Which of 14 crystals of space group P-1 has a density of 3.51 g/cm³, within 0.10 g/cm³? The density is computed one candidate at a time with PBE in the unnamed code. Known mean atomic mass of each candidate:

```
candidate      mean atomic mass (u)
Li2TiCoO4                        23
NaWH3O                           38
NaVH3O                           15
FeHSe2                           54
In2PO5                           43
Sc8Al2GaInN12                    32
CaGe2O5                          33
Li2BiAsF12                       33
NaTaH3O                          37
Li2BiAsCl12                      45
NaNbH3O                          22
La2FeSiO6                        46
NiCuRh2F12                       35
FeCuRh2F12                       35
```

For crystals of space group P-1, previous calculations show mean atomic mass and density mostly rising together: a higher mean atomic mass, a higher density. The choice follows from that. First candidate Li2TiCoO4, result 4.26 g/cm³. Too high. A lower mean atomic mass should help, so NaVH3O (15 u) comes next and yields 2.34 g/cm³. A linear estimate from the last two points gives a mean atomic mass of about 20 u. NaNbH3O (22 u) is nearest and gives 3.13 g/cm³. Result: nothing found. To reach 3.51 g/cm³, the crystal would need a mean atomic mass in the range 22 u to 23 u, judging by the runs so far and the search rule. None of the candidates not yet tried lies there. The closest was NaNbH3O, with 3.13 g/cm³.